The effective hole mass of crystals of four elements and the search for a prescribed value

An effective hole mass of 1.17 mₑ, within 0.06 mₑ, is to be found among 14 crystals of four elements. Calculations with PBE in CP2K are carried out for one candidate at a time.

Values of the minimum direct gap are available from earlier calculations for all candidates and are summarised in the following table.

\begin{tabular}{lr}
\hline
candidate & minimum direct gap (eV) \\
\hline
LaAl2BiO6 (P-3m1) & 2.4 \\
La2ScAl3O9 (Cmmm) & 2.4 \\
Mg2TiSnO6 (R3) & 3.0 \\
TiSi2CO8 (P3) & 3.7 \\
GeSnTeS (R3m) & 0.5 \\
LaNbPb2O6 (Pmm2) & 2.1 \\
Sr3Ti2SnO9 (P-3m1) & 2.6 \\
SrLi2Ta2O7 (I4/mmm) & 2.8 \\
AlGaInN3 (Imm2) & 1.0 \\
Li2TiMoO6 (R3) & 2.8 \\
ZrSn2Pb3O9 (Amm2) & 2.0 \\
ScGa6InN8 (R-3m) & 0.8 \\
AlCuSeS (Cc) & 1.1 \\
CaMg2CdS4 (Cm) & 2.4 \\
\hline
\end{tabular}

The selection makes use of the observation, from earlier results for crystals of four elements, that a larger minimum direct gap is mostly accompanied by a larger effective hole mass. The first candidate is Li2TiMoO6, for which an effective hole mass of 2.09 mₑ is obtained. To lower the result, a crystal with a smaller minimum direct gap is required, and AlCuSeS, with 1.1 eV, is selected. It gives 0.49 mₑ. From a straight line through the two most recent results, a minimum direct gap of about 1.8 eV is expected to meet the target. The next candidate is ZrSn2Pb3O9, whose minimum direct gap of 2.0 eV comes closest, and the result is 1.13 mₑ. The result lies within the tolerance of the target, so this is the crystal that was looked for, and the search is concluded after three runs.